Wanted is the biaxial strain in the (001) plane at which the minimum direct gap of TiZnCdSe4 (I-4) comes to 1.16 eV, give or take 0.02 eV. The answer comes from calculations with revPBE in SIESTA 5.4.2. The crystal structures used here were relaxed beforehand with PBEsol. Runs are possible only at -3, -1.5, 0, +1.5 and +3 %.

The first run, at 0 %, gives 1.40 eV. The result lies above the target. The direction is not yet known from a single run. A second run at +1.5 % gives 1.43 eV. The last step went the wrong way. The next run is on the other side, at -1.5 %. It gives 1.30 eV. A straight line through the last two runs reaches the target near -4.7 %. The nearest available setting is -3 %, which gives 1.15 eV. This meets the target of 1.16 eV. The search took four runs.